### A crystal with a chosen minimum direct gap from among crystals of space group I-4m2

This section follows a search among 11 crystals of space group I-4m2 for a minimum direct gap of 3.17 eV, within 0.10 eV, in which the candidates are calculated one at a time with HSE06 in VASP. All structures had first been relaxed with PBE, and the present calculations were carried out on these relaxed structures.

What is known in advance is the mean atomic mass of each candidate, set out below.

| candidate | mean atomic mass (u) |
|---|---|
| Ga3Sb2P | 80.6 |
| MgCd2Te3 | 105.3 |
| Zn2CdS3 | 56.6 |
| AlGa4N5 | 37.6 |
| Be4CdSe5 | 54.3 |
| ZnHg2Te2Se | 133.5 |
| Ga5As2P3 | 59.1 |
| In5As2P3 | 81.7 |
| Sc2AsPO8 | 27.0 |
| Mg5Se3S2 | 42.3 |
| Al5As2P3 | 37.8 |

Earlier results for crystals of space group I-4m2 show that those with a higher mean atomic mass mostly have a smaller minimum direct gap. This guides the choice among the candidates.

The search starts with Mg5Se3S2, and the result is 3.70 eV. To bring the result down, a crystal with a higher mean atomic mass is chosen, namely Be4CdSe5 at 54.3 u, and it yields 3.25 eV. With this value inside the tolerance, the crystal in question has been found.